How the basal-plane product of resistivity and mean free path of TiAl3 (I4/mmm) depends on pressure: status of the search

The aim of this search is the pressure that brings the basal-plane product of resistivity and mean free path of TiAl3 (I4/mmm) to 13.89 ×10⁻¹⁶ Ω m² within 0.02 ×10⁻¹⁶ Ω m². All runs use PBEsol in VASP. My runs are restricted to 0, 1.5, 3, 4.5 and 6 GPa.

My first calculation was at 0 GPa. The result is 14.10 ×10⁻¹⁶ Ω m².

Since the first value, taken at one end of the available settings, was too high, the remaining candidates all lie on a single side. Next comes 3 GPa, and it gives 13.88 ×10⁻¹⁶ Ω m².

This meets the target: at 3 GPa the result is 13.88 ×10⁻¹⁶ Ω m², after two runs in total.